A bulk modulus of 145.3 GPa, within 9.0 GPa, is sought among 14 crystals of space group P3m1 that contain nitrogen. For this purpose, the candidates are calculated individually with UPET at the PET-OMat-S level. Values of volume per atom from earlier calculations are given below for all candidates.

| candidate | volume per atom (Å³) |
|---|---|
| V4WCN4 | 9.119 |
| ScAlN2 | 12.594 |
| TiMoN | 12.299 |
| ZrHfNbN3 | 11.612 |
| AlInSbN | 22.201 |
| HfCrN2 | 12.758 |
| Al6PN5 | 11.884 |
| In3SbPN | 25.544 |
| Co2NCl | 12.884 |
| ZrHf2CN2 | 12.157 |
| AlFeAsN | 15.788 |
| ScAl5N6 | 11.264 |
| Ga3InN4 | 12.806 |
| HfTaNbN3 | 11.185 |

For crystals of space group P3m1 that contain nitrogen, a larger volume per atom has been found in earlier results to go mostly with a lower bulk modulus, and the selection was guided accordingly.

The calculation for AlInSbN, chosen as the first candidate, gives 64.4 GPa. With the result below the target, Co2NCl is selected next for its smaller volume per atom of 12.884 Å³. This yields 85.2 GPa. Since the value is too low, the search moves to a smaller volume per atom. For V4WCN4, with 9.119 Å³, 335.1 GPa is obtained. Assuming a linear relation between the last two points, the target corresponds to a volume per atom of roughly 11.979 Å³. Among the candidates left, Al6PN5 is closest at 11.884 Å³, and it yields 153.4 GPa. This crystal is thus the one sought, and no further candidates were calculated. In total, four runs were made.